**Adjusting the pressure to reach a required lattice parameter a of CaZn2Sb2 (P-3m1)**

At which pressure does the lattice parameter a of CaZn2Sb2 (P-3m1) come to 4.3238 Å, within 0.0060 Å? This was determined from r2SCAN calculations in VASP 6.6.1. Apart from 0, 1.5, 3 and 6 GPa, no settings are accessible to the runs.

The first run, at 0 GPa, gives 4.4444 Å. The value so far is too high. Since pressure usually shortens the lattice parameters, the next run uses 3 GPa, which gives 4.3735 Å.

A linear estimate from the last two runs puts the target at about 5.1 GPa. The closest setting available, 6 GPa, was used and gives 4.3227 Å. With this, the tolerance is satisfied and the search was stopped.

Each of the runs discussed above is collected in the table that follows, ordered as they were run.

| pressure (GPa) | a (Å) |
|---|---|
| 0 | 4.4444 |
| 3 | 4.3735 |
| 6 | 4.3227 |